Goal: find the shear strain between [010] and [100] that brings the mean nearest-neighbour distance of Ag7Au2Sn3 (Amm2) to 2.881 Å, give or take 0.001 Å. Method: PBEsol, code: VASP. Only 0, +1.2, +2.4 and +3.6 % are available as settings for a run.

The first run, at +1.2 %, gives 2.878 Å. That is too low, and a single run does not tell us which way to go, so we make a second run at +3.6 %. It gives 2.866 Å. We moved in the wrong direction. The next run is at 0 %, on the other side, and gives 2.882 Å. This is within the tolerance, and the search is complete after three runs. By interpolation between the runs, 2.881 Å exactly corresponds to about +0.30 %.